Which of 14 films that contain lithium has an ionisation energy of 7.42 eV, within 0.20 eV? The ionisation energy is calculated for one candidate at a time, with PBE in CP2K 2026.2. Before these calculations, all structures were relaxed with PBEsol. The band gap of each candidate is known from earlier calculations and is listed below.

| candidate | crystal structure | film | band gap (eV) |
|---|---|---|---|
| LiF(110) | rock salt | 9.9 Å | 6.330 |
| NaLiCl2(110) | P4/mmm | 10.7 Å | 5.447 |
| LiNbO3(0001) | R-3 | 9.4 Å | 4.048 |
| CaLi4MgSi2(11-20) | R3m | 6.7 Å | 0.168 |
| LiBiO3(11-20) | R-3c | 5.4 Å | 0.505 |
| LiTaO3(11-20) | R3c | 10.3 Å | 3.494 |
| LiCuS2(100) | Pnnm | 11.7 Å | 0.697 |
| LiGeBO4(100) | I-4 | 6.8 Å | 2.483 |
| Li2ScInO4(100) | I-4m2 | 8.5 Å | 2.629 |
| Li2TaNbO6(010) | Amm2 | 13.1 Å | 3.395 |
| LiScTe4(001) | P2_1/c | 13.9 Å | 0.538 |
| Li3Mg4CuN4(101) | – | 12 Å, Cu at the surface | 1.254 |
| BaLiTeF(100) | P4/nmm | 6.7 Å | 1.610 |
| RbLiF2(001) | C2/c | 11.6 Å | 5.210 |

Within films that contain lithium, those with a larger band gap have mostly shown a higher ionisation energy in earlier results, and this guides the search.

The first candidate is LiCuS2(100), and its ionisation energy comes out as 6.02 eV. To bring the value up, the search moves to a larger band gap. With 2.629 eV, Li2ScInO4(100) is chosen, and it gives 5.36 eV. The result for Li2ScInO4(100) moved away from the target, against the rule of thumb, so the band gap does not account for everything. The search goes on. To bring the value up, the search moves to a larger band gap. With 5.447 eV, NaLiCl2(110) is chosen, and it gives 6.80 eV. This is too low, so a crystal with a larger band gap is tried next: LiF(110), whose band gap is 6.330 eV. It gives 7.31 eV. This crystal is the one that was looked for, and the search ends here.